## Search over the biaxial strain in the (100) plane for a specified volume per atom in InPS4 (I-4)

For InPS4 (I-4), we look for the biaxial strain in the (100) plane giving a volume per atom of 25.74 Å³, accepting results within 0.05 Å³. The calculations use MACE-MPA-0 in MACE. Only the settings -1.5, -0.75, 0, +0.75 and +1.5 % are available for runs in this workflow.

The first run, at 0 %, gives 25.48 Å³. Because stretching a crystal usually gives it more volume and the current value is too low, the workflow selects +0.75 % as the next setting. It returns 25.75 Å³. The value of 25.75 Å³ at +0.75 % is within tolerance, so the search is complete after two runs.